Matching a required density within crystals of three elements

Among 13 crystals of three elements, a density of 5.2 g/cm³, within 0.2 g/cm³, is sought. Each candidate is calculated in turn with PBE+D3(BJ) in SIESTA 5.4.2. Known mean atomic mass of the candidates:

| candidate | structure | mean atomic mass (u) |
|---|---|---|
| ZnCdTe2 | P3m1 | 108.25 |
| Ca2NCl | R-3m | 32.40 |
| Al4SbAs3 | P-43m | 56.81 |
| AlAgS2 | P3m1 | 49.74 |
| Ga2CS | P3m1 | 45.88 |
| MgCdS10 | C2/m | 38.11 |
| NaLiO | P4/nmm | 15.31 |
| Hg4Te3Se | P-43m | 158.02 |
| In2SeS | P3m1 | 85.17 |
| GaAlP2 | R3m | 39.66 |
| CdZnS2 | P-4m2 | 60.48 |
| RbK5Br6 | C2/m | 63.37 |
| Hg7Se6S | Imm2 | 136.43 |

Among crystals of three elements, those with a higher mean atomic mass have mostly had a higher density in earlier results, and the search uses this.

1. For NaLiO, the first candidate, the density is 2.6 g/cm³.
2. The value falls short of the target, so the next candidate has a higher mean atomic mass. In2SeS, at 85.17 u, gives 5.1 g/cm³.

This is within the tolerance, and the search stops at this crystal after two runs.